The goal is to find, among 13 crystals that contain antimony, one with a minimum direct gap of 4.0 eV to within 0.2 eV. We compute the minimum direct gap candidate by candidate, using PBEsol0 in VASP. These calculations start from structures relaxed earlier with another method, namely PBE.

What we have to start with is the mean atomic mass of each one:

| candidate | mean atomic mass (u) |
|---|---|
| TaSbO5 (Pm) | 54.7 |
| AlGaInSb3 (P3m1) | 96.1 |
| Al4In2Sb4AsP (P3m1) | 77.5 |
| Ga5Sb2As2P (Cm) | 77.3 |
| Al2Sb4As3P3 (P3m1) | 71.6 |
| PbBiSbO6 (P312) | 70.4 |
| Al4B2Sb4AsP (P3m1) | 60.2 |
| CdSiSbN (P3m1) | 69.1 |
| AlGa6Sb2As5 (Cm) | 76.0 |
| Al4Ga2Sb4AsP (P3m1) | 70.0 |
| Ta3SbO10 (Amm2) | 58.9 |
| KSbN2O8 (R-3) | 26.4 |
| AlGa3Sb2As2 (P3m1) | 78.7 |

We can lean on earlier results here. For crystals that contain antimony, a higher mean atomic mass mostly comes with a smaller minimum direct gap.

The search opens with AlGa3Sb2As2, with a minimum direct gap of 0.5 eV. Below the target. Next is TaSbO5, whose mean atomic mass is lower at 54.7 u, giving 4.0 eV. So the search is over, since this crystal is the one being looked for.